I have 13 crystals that contain gallium to choose from, and I want one with a formation energy of -0.612 eV/atom within 0.030 eV/atom. I compute the formation energy for one candidate at a time, with PBEsol in VASP 6.6.1. I start from earlier calculations, which give the mean nearest-neighbour distance for every candidate:

| candidate | mean nearest-neighbour distance (Å) |
|---|---|
| Ga2InAs3 (R3) | 2.48 |
| Al2GaInSb2As2 (Pmm2) | 2.55 |
| Zn2GaInNi4 (Pmmm) | 2.49 |
| Sc2GaInSe6 (P-6m2) | 2.62 |
| Al2GaInSe6 (Pm) | 2.40 |
| Ga2In2As3P (Fmm2) | 2.46 |
| Ga4InSb5 (Cm) | 2.66 |
| Ga2Sb2As3P (Pm) | 2.46 |
| AlGa4As4P (R3m) | 2.42 |
| Ga8AsP7 (Cm) | 2.30 |
| Zn5Ga3 (R-3m) | 2.67 |
| Sc4AlGaN6 (P4/nmm) | 2.12 |
| Ta6ZnBeGa2 (Amm2) | 2.48 |

Earlier results for crystals that contain gallium show that those with a larger mean nearest-neighbour distance mostly have a higher formation energy, and I used this to guide my choice. The first candidate is AlGa4As4P, with a formation energy of -0.349 eV/atom. Above target, so the next candidate is Al2GaInSe6, with a smaller mean nearest-neighbour distance of 2.40 Å. It gives -0.627 eV/atom. This crystal is the one that matches the target of -0.612 eV/atom, so the search is complete.